**Sifting through crystals of space group R-3c in pursuit of a given minimum direct gap**

Among 9 crystals of space group R-3c, is there one whose minimum direct gap comes to 6.38 eV, within 0.20 eV? The minimum direct gap of each candidate is worked out in turn, using mBJ in VASP. Each structure had first been relaxed with r2SCAN, a separate method from that used for the calculations themselves. The table below gives the mean atomic mass, already known, for each of the candidates.

| candidate | mean atomic mass (u) |
|---|---|
| MgSiO3 | 20.08 |
| GaBO3 | 25.71 |
| CdCS3 | 44.12 |
| Al2O3 | 20.39 |
| NbCuO3 | 40.89 |
| LiTaO3 | 47.18 |
| ZnSe3C | 62.86 |
| YScO3 | 36.37 |
| LiNbO3 | 29.57 |

Previous results for crystals of space group R-3c suggest a useful rule: where the mean atomic mass is higher, the minimum direct gap is mostly smaller. The search makes use of this.

We start with Al2O3, which gives 7.99 eV.

That is too high, so the next candidate should have a higher mean atomic mass: LiNbO3, with 29.57 u. It gives 3.43 eV.

A linear estimate from the two latest results places the target at about 23.63 u in mean atomic mass. GaBO3, at 25.71 u, is the closest remaining candidate, giving 6.41 eV.

With that result, the search has found its crystal, after three runs.